**Which pressure gives AlB3N4 (Imm2) the wanted lattice parameter a**

Target: a lattice parameter a of 2.626 Å for AlB3N4 (Imm2), within 0.001 Å. The pressure is varied. Runs use PBE+D3(BJ) in the unnamed plane-wave code. Runs are available only at 0, 1.5, 3 and 4.5 GPa.

The first run is at 0 GPa. It gives 2.639 Å. The value is too high, and pressure usually shortens the lattice parameters. So 3 GPa comes next. It gives 2.630 Å. A straight line through the last two runs reaches the target at about 4.3 GPa. The nearest setting available is 4.5 GPa. It gives 2.626 Å. This is within the tolerance. The search ends.